Out of 11 crystals that contain indium, we want the one with a band gap of 3.7 eV within 0.1 eV. The band gap comes from HSE06@PBE calculations in GPAW 26.7.0, done candidate by candidate. The crystal structures were relaxed beforehand with PBEsol, not with the method used for these values.

The table below lists the mean atomic mass of each candidate, which is already known.

```
candidate,mean atomic mass (u)
AlIn3Hg2Se8 (C2),100.3
InTlS2 (I4/mcm),95.8
Na5InSe4 (P2_1/m),54.6
InOF (Fddd),49.9
Ba2TaInO6 (P4/mmm),66.6
CsKInAgCl6 (P4/nmm),60.7
Al3InAs2P2 (C2),50.9
MgZnIn4O8 (F-43m),48.4
Al6GaInN8 (Pm),28.7
Ga3InO6 (R-3),42.0
In3IBr2 (P-6m2),105.2
```

For crystals that contain indium, earlier results show a band gap that is mostly smaller where the mean atomic mass is higher. We let this guide which candidate to try.

Our first calculation is for CsKInAgCl6: 2.2 eV.

The result is below the target. We move to a lower mean atomic mass and pick Al6GaInN8 (28.7 u), which gives 3.8 eV.

The result lies within the tolerance, so this crystal is the one we wanted.